# Determination of the pressure that sets the lattice parameter a of Ba2ZrTiO6 (P4/mmm)

The task is to find the pressure at which the lattice parameter a of Ba2ZrTiO6 (P4/mmm) reaches 4.1227 Å, within 0.0020 Å. This is determined by calculations with rigid-ion Morse in LAMMPS. Permitted settings for the runs: 0, 1.5, 3, 4.5 and 6 GPa.

At 0 GPa, the calculated value is 4.1470 Å.

Pressure usually shortens the lattice parameters, and the value so far is too high. The next run accordingly uses 3 GPa and yields 4.1237 Å. This meets the target of 4.1227 Å within the tolerance, and the search stops here.